Search over strain along [110] under uniaxial stress for TiAl (P4/mmm). Goal: mean nearest-neighbour distance = 2.8124 Å within 0.0010 Å. Runs: EAM, LAMMPS. Runs are available only at -2.4, -1.6, -0.8 and 0 %.

First run at -2.4 % gives 2.8059 Å. The result is too low, and stretching a crystal usually moves its atoms apart. That points to -0.8 %, which was run next and gives 2.8197 Å.

From a linear fit to the last two runs, target near -1.65 %. Closest setting -1.6 % gives 2.8126 Å. Result 2.8126 Å at -1.6 %, within tolerance. Search ends.